Using r2SCAN in the unnamed plane-wave code, we calculate the change in volume per atom of 10 point defects in crystals that contain arsenic one after the other until one of them comes within 0.10 % of -4.23 %. The candidates and their distance to the site's neighbours, as known from earlier calculations, are these:

| candidate | crystal structure | defect | mean distance to neighbours (Å) |
|---|---|---|---|
| InAs | zinc blende | B-doped, cell of 32 atoms | 2.1690 |
| Al4In3As7 | R3m | P-doped, cell of 42 atoms | 2.4340 |
| La3Pd3As4 | I-43d | 8.33% Zn | 2.8043 |
| Ga7Sb6As | R3m | 16.7% Se | 2.5617 |
| ZnGeAs2 | I-42d | Te-doped, cell of 32 atoms | 2.6778 |
| GaAs | wurtzite | In-doped, cell of 36 atoms | 2.5959 |
| Al2In3SbAs4 | Cm | Pb-doped, cell of 30 atoms | 2.7871 |
| AlGa5SbAs5 | P3m1 | 5% Ge | 2.4285 |
| CdSnAs2 | I-42d | Ag-doped, cell of 32 atoms | 2.5819 |
| Cu3AsS4 | Pmn2_1 | P-doped, cell of 32 atoms | 2.2322 |

Earlier results for point defects in crystals that contain arsenic show that those with a larger distance to the site's neighbours mostly also have a larger change in volume per atom. We used this to guide the choice of candidates.

1. Our first candidate, P-doped Cu3AsS4, gives a change in volume per atom of 0.02 %.
2. Too high, so we move to a smaller distance to the site's neighbours. The candidate B-doped InAs has 2.1690 Å and gives -4.19 %.

Since this crystal meets the target, we stop here.